Among 12 iridium vacancies, we look for a defect formation energy of 2.5 eV, within 0.1 eV, by computing one candidate at a time with MACE-MPA-0 in MACE.

We list the outward shift of the neighbours of all candidates, taken from earlier calculations, in the table below.

```
candidate,crystal structure,defect,mean outward shift of neighbours (Å)
IrRu,WC type,"Ir vacancy, cell of 35 atoms",-0.026
PaIr3,P4/mmm,"Ir vacancy (site 1 of 2), +2.4% biaxial strain in the (001) plane, cell of 31 atoms",-0.024
Ir3RuO8,Cmmm,"Ir vacancy (site 2 of 2), cell of 23 atoms",0.129
Al3Cu3Ir2,P3m1,"Ir vacancy (next to 4 Al and 7 Cu), cell of 31 atoms",-0.090
Al4CuIrRu2,Pmmm,"Ir vacancy, cell of 31 atoms",-0.082
IrRe3,I4/mmm,"Ir vacancy, cell of 31 atoms",-0.041
IrRu5,R32,"Ir vacancy, cell of 23 atoms",-0.019
Ir,hcp,"Ir vacancy, cell of 35 atoms",-0.037
NiPtIr2Si4,Pm,"Ir vacancy (site 2 of 2), cell of 31 atoms",-0.072
Ir2Pb2O7,Fd-3m,"Ir vacancy, cell of 43 atoms",0.253
Al4Co3Ir,P4/mmm,"Ir vacancy, cell of 31 atoms",-0.097
CoIr,R-3m,"Ir vacancy, −1.5% biaxial strain in the (0001) plane, cell of 31 atoms",-0.042
```

The choice follows a trend from earlier results: among iridium vacancies, a larger outward shift of the neighbours mostly comes with a higher defect formation energy.

We start with the Ir vacancy in Al4CuIrRu2 and obtain a defect formation energy of 1.8 eV. Since the result is too low, the next candidate has a larger outward shift of the neighbours. The Ir vacancy in IrRu5 (−0.019 Å) gives 3.1 eV. From a straight line through the two most recent results, the target corresponds to an outward shift of the neighbours of about −0.048 Å. The closest remaining crystal is the Ir vacancy in CoIr (−0.042 Å), with a result of 1.7 eV. A linear estimate from the last two results places the target near an outward shift of the neighbours of −0.029 Å. The nearest remaining candidate, the Ir vacancy in IrRu with −0.026 Å, yields 2.4 eV. With this result inside the tolerance, the search identifies this crystal and concludes after four runs.